How the strain along [010] under uniaxial stress was adjusted to set the transverse strain of PbTeO3 (P2_1/m)

We searched for the strain along [010] under uniaxial stress at which PbTeO3 (P2_1/m) had a transverse strain of -0.66 %, allowing a deviation of 0.09 %. All runs used r2SCAN+rVV10 in VASP. We restricted ourselves to -2, -1, +1 and +2 %, because no calculations could be carried out at any other setting.

We began with a run at +1 %, which gave -0.39 %. We were too high at this stage. Since a crystal that is stretched in one direction usually shrinks across it, we moved to +2 %, on the side that should correct this. That run gave -0.83 %. No available setting gave a value within the tolerance. The target of -0.66 % was between the results for +1 % and +2 %, and since these two were neighbours, there was nothing left to test between them. We recorded +2 % as the closest, with -0.83 %, and noted that a straight line between the two results crossed the target at about +1.6 %.